Finding the strain along a shortest lattice vector under uniaxial stress that gives MoSe2 (single layer) a chosen electron affinity

Our task is to find the strain along a shortest lattice vector under uniaxial stress for which the electron affinity of MoSe2 (single layer) comes to 3.922 eV, allowing a deviation of 0.005 eV. The calculations are done with HSE03 in VASP. Before these calculations, the structures had been relaxed with another method, PBE. Runs were not possible at arbitrary settings. We could use -0.5, 0, +0.5 and +1 % and no others.

To start, we try 0 %, which gives 3.887 eV.

The result lies below the target, but from a single run the right direction is unknown. A run at +0.5 % gives 3.919 eV. This result meets the target within the tolerance, so we stopped the search at this point.